The aim was to find the biaxial strain in the (110) plane for which Mo3Si (Pm-3n) has a mean nearest-neighbour distance of 2.5005 Å, to a tolerance of 0.0020 Å. Calculations were carried out with PBE in VASP 6.6.1. Runs are available at -3, -2, -1 and 0 % and at no other settings.

The first calculation, at -3 %, gave 2.4874 Å.

The next setting, -1 %, was selected on physical grounds: the value so far was too low, and stretching a crystal usually moves its atoms apart. This run gave 2.5124 Å.

The last two results, joined by a straight line, point to about -2.0 %. A calculation at the nearest available setting, -2 %, gave 2.4997 Å.

The result is within the tolerance, and no further runs were needed. In total the search took three runs.